The target is a maximum zone-centre phonon frequency without LO shift of 241.77 cm⁻¹, within 5.00 cm⁻¹. The candidates are 11 crystals of two elements. One candidate at a time is calculated with WC in GPAW. The following table shows the mean nearest-neighbour distance for each candidate. The values come from earlier calculations.

\begin{tabular}{lrr}
\hline
candidate & structure & mean nearest-neighbour distance (Å) \\
\hline
PdSe & NiAs type & 2.63 \\
GaIr & CsCl type & 2.63 \\
YZn & CsCl type & 3.05 \\
SiSn & wurtzite & 2.59 \\
GaRu & CsCl type & 2.60 \\
PbS & rock salt & 2.95 \\
CdAg & CsCl type & 2.87 \\
GaSb & wurtzite & 2.64 \\
InAs & zinc blende & 2.63 \\
GaCo & CsCl type & 2.48 \\
K2Se & antifluorite & 3.30 \\
\hline
\end{tabular}

The choice of candidate follows a rule for crystals of two elements. In earlier results, a larger mean nearest-neighbour distance mostly came with a lower maximum zone-centre phonon frequency without LO shift.

The first candidate is GaRu. Its maximum zone-centre phonon frequency without LO shift comes out as 218.42 cm⁻¹. A result that is too low calls for a smaller mean nearest-neighbour distance. The candidate GaCo has 2.48 Å. It yields 238.96 cm⁻¹. This crystal meets the target of 241.77 cm⁻¹. The search ends here.